The aim is to find which of 12 crystals of space group C2/c has a transverse speed of sound of 3.6 km/s, within 0.1 km/s. The transverse speed of sound is calculated for one candidate at a time with MACE-MPA-0 in MACE. Earlier calculations give the volume per atom for every candidate, as shown in the following table.

```
candidate   volume per atom (Å³)
Cs4SnO4                     27.4
LaScO3                      13.6
Na2Al3AgO6                  10.3
PtP2                        17.0
Sr2ZnPd2                    24.7
Ti2CrN3                      9.1
LaNbSe4                     27.2
SrCa2Te3                    34.5
YScSi2O7                    12.7
ZrTi2N3                     10.6
In2CuSn2                    24.1
Fe4B3                        8.5
```

The candidates are crystals of space group C2/c. For such crystals of space group C2/c, earlier results link a larger volume per atom with a lower transverse speed of sound in most cases. The choice relies on this link. Ti2CrN3 is calculated first and gives 4.6 km/s. Above target. Next is PtP2, chosen for its larger volume per atom (17.0 Å³), with the result 3.2 km/s. Joining the two most recent results by a straight line indicates a volume per atom of about 14.7 Å³. Among those left, LaScO3 (13.6 Å³) lies nearest and gives 3.6 km/s. This is within the tolerance. The search ends after three runs with this crystal.